### MgZnO2 (P3m1): minimum direct gap against pressure

We look for the pressure at which MgZnO2 (P3m1) has a minimum direct gap of 1.88 eV. A deviation of up to 0.02 eV is accepted. Each run is a PBE+D3(BJ) calculation with GPAW. Runs are only possible at 0, 4, 8 and 16 GPa.

We start at 16 GPa. The result is 2.29 eV. The opening run used one end of the settings. Its value is above what we want. Only the settings on one side can help now. With 4 GPa, the result is 1.87 eV. The result falls within the tolerance. The search is done, with two runs in total.